We look for the share of Ga replaced by In that brings the density of GaCuO2 (R-3m) to 6.358 g/cm³ within 0.007 g/cm³, calculating with PBEsol in VASP. We can perform runs at 0, 33.3, 66.7 and 100 %, but at no other settings.

Starting at 33.3 %, the result is 6.345 g/cm³. This is too low. One run does not show which way to move, so a second run is made at 0 %. It gives 6.271 g/cm³. The last step went the wrong way, so the next run is at 100 %, on the other side. It gives 6.381 g/cm³. The last two runs, joined by a straight line, point to roughly 79 %. The closest setting that can be used is 66.7 %, and it yields 6.378 g/cm³. The target of 6.358 g/cm³ lies between the results for 33.3 % and 66.7 %, which are neighbouring settings, but neither result is within the tolerance. The closest is 33.3 %, with 6.345 g/cm³. A straight line between the two results reaches the target at about 46 %.